The task: find the biaxial strain in its plane at which Zr2TaNbSe4S4 (single layer) has a mean nearest-neighbour distance of 2.513 Å, to within 0.001 Å. Each run is a PBEsol calculation in GPAW 26.7.0. Keep in mind that runs can be done at -0.75, 0, +0.75 and +1.5 % and nowhere in between.

Start with +1.5 %: the result is 2.526 Å. So far the result is too high. We know that stretching a crystal usually moves its atoms apart, so we move to 0 % and get 2.517 Å. A straight line through the last two runs reaches the target at about -0.67 %. The nearest available setting is -0.75 %, which gives 2.513 Å. That is close enough to 2.513 Å, so we stop.